### Finding the pressure that gives Sb4Te3Se3 (C2/m) a target lattice parameter b

I look for the pressure that gives Sb4Te3Se3 (C2/m) a lattice parameter b of 4.091 Å, within 0.006 Å. Method: PBE+D3(BJ), run in the unnamed code. Only 0, 1.5, 3 and 6 GPa can be computed, so I stay with those.

I begin with 0 GPa and get 4.155 Å.

I need to correct a value that is too high. Given that pressure usually shortens the lattice parameters, the setting to try is 3 GPa. It yields 4.089 Å. This is close enough to 4.091 Å. The search ends after two runs.